### Pressure and the density of CoPdPtSi3 (P4mm)

The task is to find the pressure that brings the density of CoPdPtSi3 (P4mm) to 9.3 g/cm³. A deviation of up to 0.1 g/cm³ is accepted. We use PET-OMat-S in UPET. We can compute results at 0, 5, 10, 15 and 20 GPa, and at no other setting.

First, a run at 15 GPa. It gives 10.0 g/cm³.

The current result is too high. Because pressure raises the density, the search turned to 5 GPa, which gave 9.6 g/cm³.

A straight line through the last two runs reaches the target at about −2.5 GPa. The nearest available setting is 0 GPa. It gives 9.3 g/cm³.

The result lies within the tolerance. No further runs are needed.